At which pressure does the lattice parameter a of CdS (zinc blende) reach 5.649 Å, to within 0.010 Å? Calculations with r2SCAN+D3(BJ) in GPAW are used to find out. Calculations can be run only at the following settings: 0, 2, 4, 6 and 8 GPa.

The first run, at 0 GPa, gives 5.845 Å.

The current value is too high. It is known that pressure usually shortens the lattice parameters, so the appropriate next step is 4 GPa, for which the value is 5.737 Å.

Drawing a straight line through the last two results, we expect the target at about 7.3 GPa. The nearest setting we can use is 8 GPa. It gives 5.652 Å.

The value lies inside the tolerance, so the search finishes with three runs.